Search for a target volume per atom among crystals of space group Cmmm that contain oxygen

To find which of 13 crystals of space group Cmmm that contain oxygen had a volume per atom of 10.87 Å³ (tolerance 0.20 Å³), I calculated the volume per atom candidate by candidate using LAMMPS with rigid-ion Morse.

The mean atomic mass of each candidate was already known and is listed below.

| candidate | mean atomic mass (u) |
|---|---|
| Ba3Zr2SnO9 | 57.14 |
| Sr3ZrSn2O9 | 49.03 |
| TiSnO4 | 38.43 |
| SrCaZr2O6 | 40.61 |
| CoNi3O4 | 37.38 |
| ZrSiO4 | 30.55 |
| Zr2SiGeO8 | 34.26 |
| SiGeO4 | 27.45 |
| Ba2SrZr3O9 | 52.00 |
| Mg5ZnO6 | 23.57 |
| BaCa2Ti3O9 | 33.67 |
| Ti3GeO8 | 28.69 |
| Sr3ZrTi2O9 | 39.59 |

Among crystals of space group Cmmm that contain oxygen, earlier results showed mean atomic mass and volume per atom mostly rising together: a higher mean atomic mass usually meant a larger volume per atom. This guided the choice.

The search began with Sr3ZrSn2O9, for which I got 13.78 Å³. That was too high, so I took a crystal with a lower mean atomic mass next: Zr2SiGeO8, with a mean atomic mass of 34.26 u. It gave 10.78 Å³. That was within the tolerance of the target, so this crystal was the one I was looking for.